With PET-OMat-S in UPET 0.3.1, the elastic constant C33 of 10 crystals of three elements is calculated in turn to find one within 10 GPa of 184 GPa.

Known values of volume per atom from earlier calculations:

| candidate | volume per atom (Å³) |
|---|---|
| Cr2CoPd (P4/mmm) | 12.15 |
| Ba2CuSe3 (P-6) | 40.49 |
| Fe2Ni9Pt (P4/mmm) | 11.38 |
| Ba2ZrTe4 (I4/mmm) | 39.50 |
| AlRuW (P-62m) | 14.94 |
| CoIrRu (P3m1) | 13.20 |
| BeHg3O4 (I-42m) | 14.63 |
| Al3Sb2P (P3m1) | 26.90 |
| B2SbAs (P-4m2) | 16.16 |
| VCr5Co4 (P4/mmm) | 11.74 |

In earlier results for crystals of three elements, volume per atom and elastic constant C33 mostly move in opposite directions, a larger volume per atom coming with lower values of elastic constant C33. The next candidate is chosen accordingly.

The search starts with Fe2Ni9Pt: 262 GPa. The value is too high, so B2SbAs is tried next for its larger volume per atom of 16.16 Å³. It gives 208 GPa. This is above the target. A candidate with a larger volume per atom should help, and Ba2ZrTe4 has one, at 39.50 Å³. Its result is 65 GPa. Too low. Moving to a smaller volume per atom, the next candidate is Al3Sb2P (26.90 Å³), which yields 117 GPa. Of all four runs, the one closest to the goal was that of B2SbAs, at 208 GPa. By the results so far and the guiding rule, the crystal sought should have a volume per atom between 16.16 Å³ and 26.90 Å³, yet no candidate still untried lies there, and the search ends.